## Mercury-doped crystals that contain copper: finding a crystal by its change in volume per atom

Which of these 8 mercury-doped crystals that contain copper reaches a change in volume per atom of 1.30 %? A miss of up to 0.09 % is allowed. We compute the change in volume per atom of one candidate after another, using PBEsol in the unnamed plane-wave code.

Each candidate's distance to the site's neighbours is already known from earlier work. Here they are.

```
candidate	crystal structure	defect	mean distance to neighbours (Å)
Cu2AgPS4	I-42m	Hg-doped, cell of 32 atoms	2.541
InCuO2	R-3m	Hg-doped, cell of 28 atoms	2.362
GaCuSe2	I-42d	Hg-doped, cell of 32 atoms	2.608
GaCu6Sn	P-6m2	Hg-doped, cell of 48 atoms	2.721
Ga3InCu4O8	P2/m	Hg-doped, cell of 32 atoms	2.100
GaCuS2	I-42d	Hg-doped, cell of 32 atoms	2.539
CaCuP	P6_3/mmc	Hg-doped, cell of 24 atoms	2.476
AlCu	C2/m	Hg-doped, cell of 30 atoms	2.785
```

Earlier work on mercury-doped crystals that contain copper helps here. In those crystals, the change in volume per atom mostly falls as the distance to the site's neighbours rises. So we pick candidates accordingly.

The first candidate is Hg-doped Ga3InCu4O8. Its change in volume per atom comes out at 2.51 %. Too high. The next candidate should have a larger distance to the site's neighbours. We take Hg-doped InCuO2 (2.362 Å), which gives 1.54 %. The last two results, joined by a straight line, point to a distance to the site's neighbours of roughly 2.427 Å. Next: Hg-doped CaCuP (2.476 Å), result 3.15 %. So Hg-doped CaCuP moved us away from the target. The rule of thumb fails here, and the distance to the site's neighbours is not the whole story. The search goes on. A larger distance to the site's neighbours should bring the value down. So we try Hg-doped AlCu, at 2.785 Å. The result is 1.35 %. So this crystal is the one sought. We stop here.